The aim here is to find the biaxial strain in the (001) plane for which TiH2 (I4/mmm) has a minimum optical phonon frequency of 1141 cm⁻¹, within 2 cm⁻¹, using PET-OMAD-S calculations in UPET. Runs are limited to -1.6, -0.8, 0, +0.8 and +1.6 %, and no intermediate settings are available.

Starting at 0 %, we obtain 1153 cm⁻¹. The value exceeds the target. Since one run alone does not indicate the direction, we try +0.8 % next and obtain 1140 cm⁻¹.

With this, the target of 1141 cm⁻¹ is met within the tolerance, and the search stops here. Between the runs, the value 1141 cm⁻¹ itself would correspond to roughly +0.738 %.